This search looks for the biaxial strain in the (0001) plane that gives GaInAs2 (R3m) a density of 5.365 g/cm³, to within 0.010 g/cm³. Each run is a PBEsol calculation in VASP. Runs can be made at -1.2, 0, +1.2 and +2.4 % only.

The search starts at 0 %. This gives 5.454 g/cm³. So far the value was too high. The search moved to +2.4 % because stretching a crystal usually lowers its density. This run gave 5.269 g/cm³.

By a linear estimate, the target lies at about +1.2 %. The run is made at +1.2 %, the nearest possible setting. It yields 5.360 g/cm³. This is within the tolerance, and the search ended.